**Finding the right biaxial strain in the (100) plane for a chosen volume per atom in ZrHfO4 (Pc)**

The goal is a volume per atom of 10.918 Å³ for ZrHfO4 (Pc), give or take 0.030 Å³. The question is what biaxial strain in the (100) plane gets there. We use LDA calculations in VASP 6.6.1 to find out. Runs were possible at a fixed set of settings only. These were -2, -1, 0, +1 and +2 %.

We start at 0 %. The result is 11.210 Å³.

The search tries −2 % next and gets 10.925 Å³. The reason for this choice is simple. The value was too high, and stretching a crystal usually gives it more volume.

The value is within the tolerance. No further runs are needed.